### Matching a required exciton binding energy within crystals of space group P2_1/c

For 10 crystals of space group P2_1/c, the exciton binding energy is computed one by one with HSE06+BSE using VASP, until a value of 2.463 eV within 0.050 eV is found. All crystal structures had first been relaxed with HSE06+D3 before the values were calculated. In the following table, the refractive index at 589 nm with excitons known from earlier calculations is shown for each candidate.

```
candidate,"refractive index at 589 nm, with excitons"
CdH6C2,1.98
HgH6C2,1.92
H4CSN2,1.80
GeS2,2.40
H4CN2O,1.63
H4C5,1.97
SiH3F,1.60
H4SeCN2,1.85
GeH3F,1.67
TeH4CN2,1.99
```

The choice is guided by earlier results for crystals of space group P2_1/c, in which the exciton binding energy is mostly smaller where the refractive index at 589 nm with excitons is higher.

1. The first candidate is H4CN2O, and its exciton binding energy comes out as 2.003 eV.
2. Since the result is too low, a lower refractive index at 589 nm with excitons is required. The candidate SiH3F (1.60) gives 2.470 eV.

The target, 2.463 eV, is met by this crystal, which is therefore the one sought.